# Computational search for a given formation energy in crystals of space group C2 that contain carbon

The formation energy of 17 crystals of space group C2 that contain carbon is computed candidate by candidate at the PET-OMat-S level in UPET until a value of 0.4842 eV/atom within 0.0500 eV/atom is obtained. Below, the candidates are given with the mean nearest-neighbour distance known from earlier calculations.

\begin{tabular}{lr}
\hline
candidate & mean nearest-neighbour distance (Å) \\
\hline
Hf2Nb4B4C & 2.2551 \\
Mg3ZnC4N8 & 1.4348 \\
Hf2Nb4B3C2 & 2.2339 \\
TaNbC2 & 2.1484 \\
Si11C & 2.1778 \\
Ta2Nb4CN2 & 2.1749 \\
Si3GeC2 & 1.9968 \\
Hf2Nb4C5 & 2.1800 \\
Ta4Nb2CN2 & 2.1687 \\
SiC & 1.7973 \\
TaNb2CN2 & 2.2460 \\
Ta3Nb3C4N2 & 2.1267 \\
ZrHf2CN2 & 2.2760 \\
Ta3Nb3C2N4 & 2.1064 \\
Fe5NiC2 & 1.9019 \\
Ni3Pd3C2 & 1.9534 \\
Si3Pb2C5 & 1.9742 \\
\hline
\end{tabular}

Candidates are selected on the basis that, for crystals of space group C2 that contain carbon, earlier results mostly link a larger mean nearest-neighbour distance with a lower formation energy.

Hf2Nb4C5 is calculated first and gives -0.7362 eV/atom. The value falls short of the target, so a candidate with a smaller mean nearest-neighbour distance is chosen. For SiC (1.7973 Å), 0.4470 eV/atom is obtained. This crystal is therefore the one sought, and the search was ended after two runs.